**Control of the in-plane stress of Zn5SeS4 (I-4m2) through the biaxial strain in the (001) plane**

Using PBEsol in VASP, we searched for the biaxial strain in the (001) plane at which Zn5SeS4 (I-4m2) has an in-plane stress of −2.445 GPa, within 0.200 GPa. Only -2.4, -1.2, +1.2 and +2.4 % are available as settings for the runs.

A first calculation at +1.2 % yields 1.048 GPa. The current result is too high. Because more stretching needs more tensile stress, the search moved to −1.2 %, which gave −1.126 GPa. A straight line through the last two runs reaches the target at about −2.7 %. The nearest available setting is −2.4 %, which gives −2.318 GPa. The target was −2.445 GPa, and this result is within the tolerance. The search ended after three runs.